Out of 15 crystals that contain oxygen, I looked for one with a density of states near the Fermi level of 0.20 states/eV per atom, within 0.02 states/eV per atom. Each candidate was calculated in turn using PBE in GPAW 26.7.0. The following table shows the volume per atom of each candidate, which was obtained in earlier calculations.

| candidate | volume per atom (Å³) |
|---|---|
| PbSbO3 (cubic perovskite) | 14.9 |
| Na2CrO2 (Immm) | 13.9 |
| SrCuO2 (P4/mmm) | 13.7 |
| YFeO3 (cubic perovskite) | 10.8 |
| Ba2NbRuO6 (P4/mmm) | 13.6 |
| TiVO4 (Cmmm) | 10.4 |
| InAuO (Cmme) | 21.5 |
| Sr2NbSbO6 (P4/mmm) | 14.6 |
| TiHClO (Pmm2) | 13.0 |
| BaTaO3 (cubic perovskite) | 14.1 |
| BiSbO4 (P-4m2) | 13.3 |
| KNb2BiO6 (P4/mmm) | 13.3 |
| HfWO4 (Cmmm) | 12.2 |
| Sr2PdIrO6 (I4/m) | 13.3 |
| TiCrPb2O6 (P4/mmm) | 12.1 |

In earlier results for crystals that contain oxygen, the volume per atom and the density of states near the Fermi level mostly move in opposite directions, with a larger volume per atom going with a lower density of states near the Fermi level, and this guided the choice.

For the first candidate, BiSbO4, the density of states near the Fermi level is 0.26 states/eV per atom. As this is too high, a crystal with a larger volume per atom was needed, and BaTaO3, at 14.1 Å³, gives 0.24 states/eV per atom. The last two results give a linear estimate of about 15.7 Å³ for the volume per atom. Among those left, PbSbO3 comes nearest at 14.9 Å³, and its result is 0.15 states/eV per atom. Based on a straight line through the last two results, the volume per atom needed is about 14.5 Å³. The closest remaining candidate is Sr2NbSbO6 (14.6 Å³), giving 0.19 states/eV per atom. This lies close enough to the target of 0.20 states/eV per atom, so the search ended with this crystal after four runs.